For ScP (rock salt), which pressure brings the Drude plasma energy to 3.600 eV, within 0.030 eV? We calculate it with PBE, using VASP. Only 0, 4, 8 and 16 GPa are possible settings for a run here.

Starting from 0 GPa, we obtain 3.006 eV. The first run used a setting at the end of the range. Its result was too low. Only settings on one side remain. The next run uses 8 GPa. It gives 3.357 eV.

A straight line through the last two runs reaches the target at about 13.5 GPa. The nearest available setting is 16 GPa, and it gives 3.603 eV. That is within the tolerance, so the search stops here.

All the runs so far appear below, from first to last.

\begin{tabular}{lr}
\hline
pressure (GPa) & Drude plasma energy (eV) \\
\hline
0 & 3.006 \\
8 & 3.357 \\
16 & 3.603 \\
\hline
\end{tabular}